Among 11 crystals of space group F-43m, a crystal with a band gap of 1.257 eV, to within 0.200 eV, was sought. Candidates were calculated one after another with MS2, using GPAW 26.7.0. The calculations used structures that had previously been relaxed with PBEsol.

The table below gives the known mean atomic mass of each candidate.

| candidate | mean atomic mass (u) |
|---|---|
| MgZnAl4O8 | 23.3 |
| ZnGa4CdO8 | 41.8 |
| ZrSiO4 | 30.6 |
| Fe2NiSi | 49.6 |
| Li2CuGe | 37.5 |
| CsLiMoSe4 | 78.8 |
| ZnIn4CdO8 | 54.6 |
| BaSrZrHfO6 | 59.1 |
| SrScIr4 | 150.2 |
| TiSiO4 | 23.3 |
| ZnAl4CdO8 | 29.6 |

Among crystals of space group F-43m, a higher mean atomic mass had been found mostly to go with a smaller band gap in earlier results. The search made use of this trend. The search began with ZrSiO4, which gave a band gap of 5.224 eV. Being too high, the result led to the choice of CsLiMoSe4, a crystal with a higher mean atomic mass of 78.8 u, which yielded 1.287 eV. This result identified the crystal that had been sought, after two runs.